**Locating a wanted formation energy among crystals that contain hafnium**

We look for the crystal among 13 crystals that contain hafnium whose formation energy is -3.0191 eV/atom, within 0.0700 eV/atom, and calculate the formation energy of one candidate at a time with SevenNet-l3i5 in SevenNet 0.13.0.

The table below collects the mean nearest-neighbour distance of every candidate, taken from earlier calculations.

| candidate | structure | mean nearest-neighbour distance (Å) |
|---|---|---|
| HfTaN2 | P-6m2 | 2.224 |
| HfTi2Pb3O9 | Pmm2 | 2.034 |
| Hf3CoNiSi3 | Cmc2_1 | 2.451 |
| Hf3VN4 | Pm-3m | 2.241 |
| ZrHfS4 | P2_1/m | 2.574 |
| Hf3GeO8 | P-43m | 1.967 |
| Na2HfZnO4 | C2/m | 2.187 |
| Sc2Hf2O7 | Fd-3m | 2.101 |
| Hf2TiPb3O9 | P4/mmm | 2.188 |
| ZrHf2TiO8 | Amm2 | 2.004 |
| SrHfTiSnO6 | Pmm2 | 2.047 |
| HfTi4N5 | R-3m | 2.149 |
| HfSiO4 | P2_1/c | 1.840 |

The search draws on a trend among crystals that contain hafnium: in earlier results, those with a larger mean nearest-neighbour distance mostly show a higher formation energy. For the first candidate, ZrHfS4, the calculation gives -1.5035 eV/atom. Too high, so we pick a crystal with a smaller mean nearest-neighbour distance. The choice is Hf2TiPb3O9, at 2.188 Å, which gives -2.4519 eV/atom. From the last two results, a linear estimate places the target at a mean nearest-neighbour distance of about 1.957 Å. We choose Hf3GeO8, whose mean nearest-neighbour distance of 1.967 Å is nearest, and obtain -3.0664 eV/atom. This crystal is the one the search looks for, so the search ends.